Sought: the strain along [010] under uniaxial stress that gives NaSbO3 (Cmcm) a band gap of 1.15 eV, within 0.01 eV. All runs were made with optB88-vdW in CP2K. The geometries were taken from an earlier relaxation with r2SCAN. No settings other than -2, -1, 0, +1 and +2 % were considered in the calculations.

The value obtained in the first run, at +1 %, is 1.04 eV. The value is too low. Since one run does not show which way to go, a second run is made at 0 %. It gives 1.09 eV. By a linear estimate from the last two runs, the target lies at about −1.2 %. The run is made at the nearest available setting, −1 %, and gives 1.15 eV. This value lies within the tolerance, so the search was concluded after three runs.